### Screening crystals that contain ruthenium for a wanted value of the formation energy

The formation energy is to be calculated with PBEsol in GPAW, one crystal at a time, until one of 9 crystals that contain ruthenium is found with a value of -0.703 eV/atom, within 0.030 eV/atom.

Before the search starts, the mean nearest-neighbour distance of the candidates is already available from earlier calculations. The values are collected here.

```
candidate,structure,mean nearest-neighbour distance (Å)
Ru3W3P2,Pm,2.433
Co3PdRuSi10,Imm2,2.317
Fe3RuSi4,R3,2.294
RuMo3Si8,Cmmm,2.484
RuP2,Pnnm,2.273
AgRu,P4/mmm,2.619
YRuB,P-62m,2.496
CoRu2Mo,P-6m2,2.576
RuBiO3,cubic perovskite,2.123
```

Earlier results for crystals that contain ruthenium show that those with a larger mean nearest-neighbour distance mostly have a higher formation energy. This guides the choice of the next candidate.

The first run is for RuMo3Si8 and gives -0.237 eV/atom.

The result lies above the target, which points to a smaller mean nearest-neighbour distance. The next candidate is Co3PdRuSi10, with 2.317 Å, and it gives -0.464 eV/atom.

A straight line through the last two results puts the target at a mean nearest-neighbour distance of about 2.141 Å. Of the remaining candidates, RuBiO3 comes nearest (2.123 Å), and it gives -0.770 eV/atom.

The result lies below the target, which points to a larger mean nearest-neighbour distance. The next candidate is RuP2, with 2.273 Å, and it gives -0.694 eV/atom.

This crystal is the one that was looked for, so the search ends here.